# BiFeO3 (R3c): biaxial strain in the (0001) plane required for a specified volume per atom

Target: a volume per atom of 12.41 Å³ for BiFeO3 (R3c), within 0.02 Å³. Setting varied: biaxial strain in the (0001) plane. Each run is calculated with r2SCAN in VASP. Only the settings 0, +0.75, +1.5 and +2.25 % are supported for runs.

A first calculation at +1.5 % gives 12.67 Å³.

The current value is too high. Since stretching a crystal usually gives it more volume, the next run uses +0.75 %, which gives 12.54 Å³.

The last two runs define a straight line that meets the target at about 0.00 %. The nearest possible setting, 0 %, yields 12.41 Å³.

The target of 12.41 Å³ is met within the tolerance after three runs.